Here we want to know what share of Ga replaced by Al brings the effective hole mass of Ga3InP4 (Cm) to 0.38 mₑ, within a tolerance of 0.01 mₑ. Each step is a calculation with PBE using ABINIT 10.8.3. Keep in mind that runs can only be done at the following settings: 0, 33.3, 66.7 and 100 %.

To begin, a run at 0 % yields 0.21 mₑ. The first run already used a setting at the end of the range, and its value came out too low. That leaves only the settings on one side of it, so the next run uses 33.3 %. It gives 0.27 mₑ. From the last two runs, a linear estimate puts the target at roughly 94 %. We take 100 %, the nearest available setting, and obtain 0.38 mₑ. We are now within the tolerance, which ends the search after three runs.